### Tuning the lattice parameter c of Na6CdSn2 (C2/m) by pressure

Goal: a lattice parameter c of 8.8340 Å for Na6CdSn2 (C2/m), within 0.0400 Å, by choice of pressure. The runs are done with PBEsol in GPAW 26.7.0. The choice of settings is limited to 0, 2, 4 and 6 GPa.

We start at 4 GPa and obtain 8.5975 Å.

It is known that pressure usually shortens the lattice parameters. The value so far is too low, so the next run uses 2 GPa, with a result of 8.8578 Å. This falls within the tolerance. The search is complete after two runs.